Finding which of the 14 crystals of space group C2/m has a Debye temperature of 430 K, within 20 K, meant calculating the candidates one after the other, which I did with MACE-MPA-0 in MACE. Earlier calculations give the mean nearest-neighbour distance for every candidate, and I have collected these in the following table.

```
candidate  mean nearest-neighbour distance (Å)
Sr2LaTaN4                                2.311
ZrHfTiN3                                 2.201
Ti2TaNbO8                                2.011
Mg4HfSiO8                                1.922
ZrTi2MoC4                                2.164
Y2Si2O7                                  1.758
Zr3Hf2N5                                 2.260
W3Mo4                                    2.736
Ti2NbVN4                                 2.080
Li2ZrNiO4                                2.083
Fe3Ni8Rh                                 2.507
HfTiSn2S8                                2.509
TaNb4N5                                  2.170
SnPb5Te6                                 3.246
```

Among crystals of space group C2/m, a larger mean nearest-neighbour distance has mostly gone with a lower Debye temperature in earlier results, which helped decide which candidate to try.

My first choice was Mg4HfSiO8, and its Debye temperature turned out to be 601 K. This was too high, which called for a larger mean nearest-neighbour distance. I chose Zr3Hf2N5 at 2.260 Å, and the result was 532 K. The last two results, joined by a straight line, point to a mean nearest-neighbour distance of about 2.760 Å. Among the remaining crystals W3Mo4 is closest, with 2.736 Å, and it gave 406 K. A linear estimate from the last two results gives a mean nearest-neighbour distance of roughly 2.645 Å, so I took HfTiSn2S8, the nearest of those left at 2.509 Å, and got 276 K. Contrary to the rule of thumb, HfTiSn2S8 took the value further from the target, which shows that the mean nearest-neighbour distance does not decide everything. The search went on nonetheless. To bring the value up, the next candidate needed a smaller mean nearest-neighbour distance, so I took Sr2LaTaN4 (2.311 Å), which gave 432 K. This is therefore the crystal the search was meant to find, reached after five runs.